The question here is which of 14 crystals with the half-Heusler structure reaches a formation energy of -0.99 eV/atom, give or take 0.04 eV/atom. We calculated the formation energy one candidate at a time, using r2SCAN in the unnamed code.

For each candidate, the mean nearest-neighbour distance is known from previous calculations:

| candidate | mean nearest-neighbour distance (Å) |
|---|---|
| ZrRuSi | 2.6144 |
| RbNaSe | 3.2701 |
| ScNiSb | 2.6317 |
| NiPtSi | 2.4101 |
| ZnNiSb | 2.5469 |
| CsNaSe | 3.4064 |
| NiGeAs | 2.4963 |
| MgZnSn | 2.7610 |
| TiNiGe | 2.4330 |
| MgNiSb | 2.6124 |
| NiGeC | 2.2486 |
| KNaSe | 3.1586 |
| TiPtGe | 2.5752 |
| TiNiSi | 2.3994 |

Our choice was guided by earlier results for crystals with the half-Heusler structure, where those with a larger mean nearest-neighbour distance mostly have a lower formation energy.

The first candidate is NiPtSi, and its formation energy comes out as -0.18 eV/atom.

Since this is too high, the next candidate should have a larger mean nearest-neighbour distance. We chose ScNiSb (2.6317 Å) and got -1.00 eV/atom.

That is close enough, so this is the one.